The target is a minimum direct gap of 2.039 eV for Ga2SeS (single layer), within 0.040 eV, and the setting to find is the biaxial strain in its plane. The runs used PBEsol in FLEUR MaX-R8.1. Runs are possible only at 0, +1.5, +3 and +4.5 %.

Starting at 0 % gives 2.330 eV. With the first run at the limit of the range giving a value that was too high, every remaining setting lies on one side of it. Next in line was +3 %, which gave 1.749 eV. The last two runs give a linear estimate of about +1.5 %. The next run is at +1.5 %, the nearest setting, and gives 2.050 eV. That is within the tolerance of the target, so the search ends here.